### Selecting from crystals that contain tungsten by mean nearest-neighbour distance

Target: mean nearest-neighbour distance of 2.6209 Å ± 0.0400 Å among 11 crystals that contain tungsten. Candidates are calculated one by one with PET-OMAD-S in UPET.

The table lists the mean atomic mass, known beforehand, for each candidate.

| candidate | mean atomic mass (u) |
|---|---|
| AlW6 (Fmmm) | 161.4 |
| HfWCN (P31m) | 97.1 |
| WMoSi3Ge (Amm2) | 72.8 |
| Nb6WC2O5 (P3m1) | 60.4 |
| CrWO6 (P2_1) | 41.5 |
| WO2 (P4_2/mnm) | 71.9 |
| ZnWN2 (P6_3/mmc) | 69.3 |
| AlW2N (P6_3/mmc) | 102.2 |
| WSi2GeO8 (P3) | 36.7 |
| WSnTeSe3 (C2/m) | 111.2 |
| HfWO4 (Pc) | 71.1 |

Earlier results for crystals that contain tungsten show that those with a higher mean atomic mass mostly have a larger mean nearest-neighbour distance. This guides the choice of the next candidate. Starting with WO2: 1.9666 Å. Below target. Next is AlW6, with a higher mean atomic mass of 161.4 u: 2.7079 Å. Too high, so a crystal with a lower mean atomic mass is next: WSnTeSe3 (mean atomic mass 111.2 u). It gives 2.5970 Å. This crystal is the one that was looked for, and the search ends.